This section searches 9 crystals of three elements for a crystal with an elastic constant C44 of 99 GPa, allowing a deviation of 4 GPa. Calculations with PBE in VASP are carried out for one candidate after another.

The following table summarizes the mean nearest-neighbour distance of the candidates, as obtained in earlier calculations.

```
candidate         structure  mean nearest-neighbour distance (Å)
CsPbBr3    cubic perovskite                                3.241
AlAuS2             P6_3/mmc                                2.340
Li2AlTl             Heusler                                2.872
Rb2IBr               P4/mmm                                3.736
MgZn5O6                P31m                                1.996
AlInO3                  R3m                                1.956
LaAlO3     cubic perovskite                                2.063
Al2CdTe4             spinel                                2.832
MnAgSi         half-Heusler                                2.602
```

For crystals of three elements, earlier results show a general trend: where the mean nearest-neighbour distance is larger, the elastic constant C44 is mostly lower. This trend guides the choice.

The first calculation is made for CsPbBr3 and yields 4 GPa. Because the last result is too low, the search moves to a crystal with a smaller mean nearest-neighbour distance, namely MgZn5O6 (1.996 Å). The result is 38 GPa. Since the result is below the target, a crystal with a smaller mean nearest-neighbour distance is chosen next. This is AlInO3, whose mean nearest-neighbour distance is 1.956 Å, and its result is 102 GPa. Since this result is within the tolerance of the target value, the search among the candidates is complete.